At what biaxial strain in its plane does the film height of HfTeSe (single layer) come to 3.60 Å, within 0.01 Å? Calculations with PET-OMat-S in UPET provide the answer. I could run the calculations only at the following settings: 0, +1.2, +2.4 and +3.6 %.

I began at 0 %, which gave 3.69 Å. At the extreme setting used first, the result came out too high. This left settings on one side only, and the following run, at +1.2 %, gave 3.65 Å. The last two runs, joined by a straight line, point to about +2.7 %. I therefore calculated at +2.4 % and obtained 3.60 Å. Since this value lies within the tolerance, no further runs were needed, and the search took three runs in total.

The complete sequence of runs is given below.

| strain (%) | height (Å) |
|---|---|
| 0 | 3.69 |
| 1.2 | 3.65 |
| 2.4 | 3.60 |